**Matching a wanted band gap within crystals of space group P2/m**

Among 11 crystals of space group P2/m, the workflow searches for one with a band gap of 1.3 eV within 0.1 eV. The band gap is obtained from HSE06 calculations in VASP, one candidate at a time. Before these calculations, the structures had been relaxed with a different method, r2SCAN. The candidates are listed below together with their mean atomic mass, which does not need to be calculated.

```
candidate   mean atomic mass (u)
YSc4BN6                     30.3
ZrHfTiRuN4                  59.3
TiNbV2O8                    30.9
PtSnSe4                    104.9
Y6ScGaN8                    47.5
PtSnTe4                    137.4
PtSnS4                      73.7
PtSnO4                      63.0
Sc2AlGaN4                   30.3
BaSiF6                      34.9
MnGaTe2I                   101.4
```

In earlier results for crystals of space group P2/m, the band gap mostly falls as the mean atomic mass rises, so that a higher mean atomic mass goes with a smaller band gap. The candidates are chosen accordingly.

Starting with TiNbV2O8, the calculated band gap is 0.0 eV. The last result falls short of the target, so YSc4BN6 is calculated next, with a lower mean atomic mass of 30.3 u. It gives 1.3 eV. This crystal is the one that was looked for, so the search ends here.